### Searching over the biaxial strain in the (001) plane for a wanted density in KBaTi2O6 (P4/mmm)

The aim is to find the biaxial strain in the (001) plane at which KBaTi2O6 (P4/mmm) has a density of 4.97 g/cm³, to within 0.01 g/cm³. The runs use LDA in VASP 6.6.1. The available settings are 0, +0.8, +1.6 and +2.4 %, and no others.

We start at 0 % and get 5.08 g/cm³. The value so far is too high. Since stretching a crystal usually lowers its density, the next setting to try is +1.6 %. It gives 4.97 g/cm³. Good enough. The search is finished.